# Screening crystals that contain lanthanum for a target formation energy

Among 12 crystals that contain lanthanum, we look for one with a formation energy of -1.86 eV/atom within 0.10 eV/atom, calculating candidates one at a time with PBE in CP2K.

Earlier calculations give the following values of volume per atom for the candidates.

| candidate | structure | volume per atom (Å³) |
|---|---|---|
| LaTiAlSnO6 | F-43m | 11.7 |
| LaTaO4 | Cmc2_1 | 13.9 |
| LaFePO | P4/nmm | 16.6 |
| LaScTa2O8 | I-4 | 12.8 |
| La2FeBiO6 | R-3 | 15.1 |
| LaRu4As12 | Im-3 | 18.9 |
| La2LuAlO6 | R3 | 14.3 |
| NaLaPb2O6 | Amm2 | 15.8 |
| KLaTi2O6 | I-42m | 12.2 |
| Cs2RbLaCl6 | Fm-3m | 41.8 |
| LaSn3 | Cu3Au type | 28.7 |
| LaLuYScO6 | R3 | 16.2 |

Since earlier results for crystals that contain lanthanum show that a larger volume per atom mostly goes with a higher formation energy, the choice follows this trend.

The search begins with LaSn3, with a formation energy of -0.52 eV/atom.

Being too high, the result calls for a smaller volume per atom. LaFePO, with 16.6 Å³, gives -1.88 eV/atom.

This is the crystal sought, and the search ends.